## Matching a desired surface energy within films that contain indium

We search 10 films that contain indium for a surface energy of 0.62 J/m² within 0.08 J/m². The surface energy of each candidate is calculated separately with PET-OMat-S in UPET 0.3.1.

The table below gives the mean nearest-neighbour distance of each candidate. All values come from earlier calculations.

| candidate | crystal structure | film | mean nearest-neighbour distance (Å) |
|---|---|---|---|
| In2SbAs(11-20) | P3m1 | 9.0 Å | 2.7086 |
| Y2Sc2InN5(100) | C2/m | 14.4 Å | 2.2174 |
| In4Au(110) | Ccce | 5.6 Å | 2.8358 |
| ScInS2(11-20) | P6_3/mmc | 3.7 Å | 2.5994 |
| InTl(11-20) | R-3m | 10.4 Å | 3.2930 |
| Al2InN3(10-10) | P-3m1 | 10.5 Å | 1.9630 |
| InAlN2(010) | Pna2_1 | 10.0 Å | 1.9356 |
| La2InNi2(100) | P4/mbm | 15.0 Å | 2.7506 |
| InFeCo2(110) | Heusler | 8.3 Å | 2.4779 |
| Al2InSb3(100) | Imm2 | 4.4 Å | 2.6819 |

Earlier results for films that contain indium show that those with a larger mean nearest-neighbour distance mostly have a lower surface energy. This guides the choice among the candidates. The first candidate is Y2Sc2InN5(100), with a surface energy of 2.43 J/m². Too high a result calls for a larger mean nearest-neighbour distance. The candidate InTl(11-20), at 3.2930 Å, gives 0.28 J/m². Too low a result calls for a smaller mean nearest-neighbour distance. The candidate La2InNi2(100), at 2.7506 Å, gives 0.95 J/m². The value lies above the target. The next choice is In4Au(110), with a larger mean nearest-neighbour distance of 2.8358 Å. It gives 0.35 J/m². By the search rule and the results so far, the wanted crystal should have a mean nearest-neighbour distance from 2.7506 Å to 2.8358 Å. Among the untried candidates, none has a mean nearest-neighbour distance in this range. The search therefore ends here. The closest result is 0.35 J/m², obtained for In4Au(110).